At which biaxial strain in its plane does the film height of Ti2Se3S (single layer) reach 3.30 Å, within 0.01 Å? We answer this with a series of PBE+rVV10L calculations in VASP. Only the settings 0, +1.5, +3 and +4.5 % were available for the calculations, and any answer must be drawn from them.

The first run, at +3 %, gives 3.22 Å. This is too low, and a single run does not show which way to go, so a second run is made at +4.5 %. It gives 3.17 Å.

The straight line through the two latest points crosses the target at about +0.6 %, and the nearest available setting, 0 %, yields 3.29 Å. This meets the target of 3.30 Å within the tolerance, and the search stops.

Taken together, the runs form the sequence shown in the table below, from first to last.

| strain (%) | height (Å) |
|---|---|
| 3 | 3.22 |
| 4.5 | 3.17 |
| 0 | 3.29 |